This section reports on a search among 11 films that contain tellurium for one with an ionisation energy of 4.191 eV, with a tolerance of 0.050 eV. Each candidate is calculated in turn with PBEsol in GPAW. The band gap of each candidate is known from earlier calculations and is listed below.

\begin{tabular}{lrrr}
\hline
candidate & crystal structure & film & band gap (eV) \\
\hline
GeTe2O6(010) & P2\_1/c & 10.3 Å & 2.5 \\
MgTe3(100) & P-42\_1m & 3.9 Å & 0.9 \\
Mg3Zn2CdTe6(10-10) & P31m & 13.4 Å & 1.9 \\
SnTe2(001) & Pa-3 & 7.5 Å & 0.5 \\
ZnTe(11-20) & wurtzite & 8.6 Å & 2.1 \\
Ge2TeS(010) & Cm & 8.0 Å & 0.7 \\
Pb2TeSe(100) & C2/m & 7.2 Å & 0.3 \\
Sb4Te3S3(010) & Cm & 4.1 Å & 1.4 \\
Hg2TeSe(110) & Pmc2\_1 & 7.7 Å & 0.6 \\
GaIn3Te4(100) & I-42m & 4.1 Å & 0.5 \\
Hg3Te2S(11-20) & P3m1 & 6.7 Å & 0.8 \\
\hline
\end{tabular}

For films that contain tellurium, a larger band gap has mostly been accompanied by a higher ionisation energy in earlier results. This relation is used to direct the search.

The first candidate is ZnTe(11-20), whose ionisation energy comes out as 5.373 eV. As the value is too high, the search moved to a smaller band gap, taking MgTe3(100) (0.9 eV). The outcome was 4.880 eV. Because the result is too high, a candidate with a smaller band gap followed, namely Pb2TeSe(100) with 0.3 eV. The calculated value is 4.174 eV. This crystal meets the requirement, and the search is accordingly closed.